# Control of the uniaxial stress of FeNiPt2 (P4/mmm) by the strain along [001] under uniaxial stress

Using SevenNet-0 in SevenNet, we determine the strain along [001] under uniaxial stress at which FeNiPt2 (P4/mmm) attains a uniaxial stress of −0.940 GPa, to within 0.200 GPa. We compute this quantity only at -2, -1, +1 and +2 %.

The search begins at −2 %, which yields −1.764 GPa. So far the value is too low. The known trend that more stretching needs more tensile stress points toward +1 %, and the run there produces 1.058 GPa. A linear estimate from the last two runs puts the target near −1.1 %, so we run at −1 %, the closest available setting, and obtain −0.962 GPa. This result lies within the tolerance, and the search ends.